This section determines the strain along [100] under uniaxial stress for which the band gap of GaAlSb2 (Cm) is 0.66 eV within 0.01 eV. All runs use SCAN in VASP 6.6.1. Before the calculations, the structures were relaxed using PBEsol. Runs are available at 0, +1.2, +2.4 and +3.6 % and at no intermediate or further settings.

The first calculation is done at 0 % and gives 0.77 eV. With the first run at the edge of the range giving too high a value, the search could only move in one direction. +1.2 % was therefore used next and gave 0.72 eV. A linear estimate from the last two results gives about +2.6 %. The closest setting that can be used is +2.4 %, and it gives 0.66 eV. The result is within the tolerance, which ends the search. In total, three runs were needed.

The table below lists all runs described above in the order in which they were carried out.

```
strain (%)  band gap (eV)
0                    0.77
1.2                  0.72
2.4                  0.66
```